The share of Ni replaced by Fe that gives Ni2B (I4/mcm) a chosen volume per atom

At which share of Ni replaced by Fe does the volume per atom of Ni2B (I4/mcm) reach 8.988 Å³? A deviation of 0.010 Å³ is allowed. The runs use SevenNet-l3i5 in SevenNet. The settings at which a calculation may be performed are restricted to 0, 37.5, 62.5, 87.5 and 100 %.

At 100 %, the first run yields 9.026 Å³. The first run used a setting at one end of the range. Its result was too high. Only settings on one side remain. The next run uses 62.5 %. It gives 8.938 Å³. A linear estimate puts the target near 84 %. The nearest setting available is 87.5 %. There the result is 8.993 Å³. This is within the tolerance. The search ends here.

The table below lists every run. The runs appear in the order in which they were made.

```
share replaced (%)  volume per atom (Å³)
100                                9.026
62.5                               8.938
87.5                               8.993
```